Target electron affinity of SiC (zinc blende): determination of the required thickness of a hydrogen-capped film with (110) faces

The thickness of a hydrogen-capped film with (110) faces at which the electron affinity of SiC (zinc blende) reaches 2.949 eV within 0.020 eV is sought. It is determined by LDA calculations with GPAW. Prior to these calculations, the structures had been relaxed with PBEsol. Only 4.6, 6.2, 7.7 and 9.3 Å are supported as settings for new runs.

Starting at 4.6 Å, the result is 2.835 eV.

With the end of the range already tried and found too low, the remaining settings all lay on one side. Of these, 6.2 Å was chosen next. It gave 2.955 eV. With this, 2.949 eV is matched within the tolerance after two runs, and the search is closed.